The aim was to identify, among 11 crystals that contain tantalum, a crystal whose elastic constant C33 equals 305.6 GPa to within 20.0 GPa. Calculations at the PBEsol level were run with the unnamed plane-wave code for one candidate at a time.

The mean nearest-neighbour distance of each candidate is known from earlier calculations and is listed below.

```
candidate  structure  mean nearest-neighbour distance (Å)
Ti3Ta3Al2        R32                                 2.62
TaVCN          P-6m2                                 2.03
TaAl2Cu       P4/mmm                                 2.72
HfTaVN3          P-6                                 2.09
Zr2HfTaN4      P-6m2                                 2.23
Ba2TaGaO6     P4/mmm                                 2.13
Ta2Nb2CN        P3m1                                 2.16
TaNb3P4         R-3m                                 2.51
ZrTaB2        P4/mmm                                 2.35
TaNb2MoC2       P3m1                                 2.15
HfTa3C4       I4/mmm                                 2.23
```

The selection is guided by earlier results for crystals that contain tantalum, in which a larger mean nearest-neighbour distance mostly went with a lower elastic constant C33.

1. The calculations began with ZrTaB2, whose elastic constant C33 came out as 492.7 GPa.
2. A result above the target was obtained, so Ti3Ta3Al2 was selected, having a larger mean nearest-neighbour distance of 2.62 Å. The calculation gave 196.6 GPa.
3. Drawing a straight line through the previous two results pointed to a mean nearest-neighbour distance of about 2.52 Å. Among those left, TaNb3P4 (2.51 Å) was closest. Its result was 251.7 GPa.

The search was stopped after three runs. As follows from the results collected and the rule applied, the wanted crystal should have a mean nearest-neighbour distance between 2.35 Å and 2.51 Å. No candidate in this interval remains to be tried. Of the values obtained, 251.7 GPa for TaNb3P4 came closest to 305.6 GPa.